The band gap of In2O3 (R-3c) as a function of share of In replaced by Al, and where it meets the target

At what share of In replaced by Al does the band gap of In2O3 (R-3c) come to 1.222 eV, within 0.200 eV? Calculations with PBEsol+D3 in GPAW will settle this. We should keep in mind that runs can only be made at the following settings: 0, 25, 50, 75 and 100 %.

At 25 %, the starting point, the result is 1.833 eV. The result lies above the target, and one run alone does not tell us the direction. At 75 % we get 3.733 eV. The straight line through the two most recent results crosses the target close to 9 %. So we run at 0 %, the nearest setting, and get 1.217 eV. That lies within the tolerance of the target, so the search ends here.

The following table gathers the runs from the preceding steps, kept in their original order.

| share replaced (%) | band gap (eV) |
|---|---|
| 25 | 1.833 |
| 75 | 3.733 |
| 0 | 1.217 |